We look for the pressure that brings the density of ZrTiPb2O6 (Fm-3m) to 8.012 g/cm³, to within 0.020 g/cm³, calculating with MACE-MPA-0 in MACE 0.3.16. Only the settings 0, 2.5, 5 and 7.5 GPa were available for the calculations.

Starting with 7.5 GPa, we get 8.236 g/cm³.

The value so far is too high. Since pressure raises the density, the next setting should lie on the side that corrects this, so we try 2.5 GPa, which gives 8.018 g/cm³.

With this result inside the tolerance, we can stop the search.